At which strain along [001] under uniaxial stress does BaSnO3 (cubic perovskite) have a density of 6.81 g/cm³, to within 0.01 g/cm³? We address this with rVV10 calculations in VASP 6.6.1. Only the settings -1, 0, +1 and +2 % were available for the runs.

The first run, at 0 %, gives 6.84 g/cm³.

The result so far is too high. It is known that stretching a crystal usually lowers its density. The next run therefore uses +1 %. It gives 6.81 g/cm³.

This is close enough to the target value of 6.81 g/cm³. The search therefore ends.